At which thickness of a film with (001) faces does the mean nearest-neighbour distance of IrO2 (rutile) come to 1.9376 Å, within 0.0010 Å? Calculations with PBE, performed in SIESTA 5.4.2, are used to answer this. Calculations are available only at the following settings: 4.7, 6.3, 7.9 and 9.5 Å.

An initial run is made at 6.3 Å and gives 1.9218 Å. The value is too low, and one run alone does not indicate the direction of change. A second run at 7.9 Å gives 1.9380 Å. This meets the tolerance, and the search is complete after two runs.